I ask at which biaxial strain in the (0001) plane the density of Ti2AlN (P6_3/mmc) reaches 4.599 g/cm³, within 0.010 g/cm³, and answer it with PBEsol calculations in the unnamed code. Calculations can be done at -3, -2, -1 and 0 % and at no other settings.

At 0 % the result is 4.410 g/cm³. With the value too low at this point, I use the fact that stretching a crystal usually lowers its density. Accordingly I run -1 % next, which gives 4.471 g/cm³. On a straight line through the last two runs the target lies at about -3.1 %, so I go to -3 %, the nearest setting on offer. It gives 4.602 g/cm³. The result falls inside the tolerance, and I stop the search at this point.